Search over biaxial strain in the (10-10) plane for a target minimum direct gap in GaCuO2 (R-3m)

For GaCuO2 (R-3m), the biaxial strain in the (10-10) plane was sought at which the minimum direct gap equalled 3.732 eV to within 0.010 eV. All runs used HSE06 in the unnamed code. The available runs covered -0.5, 0, +0.5 and +1 %, and nothing in between or beyond.

A first calculation at 0 % returned 3.797 eV. Too high. A further run at +0.5 % was made to establish the direction and returned 3.726 eV. That value lay within the tolerance, and the search was closed. For reference, interpolating between the runs gave about +0.458 % for exactly 3.732 eV.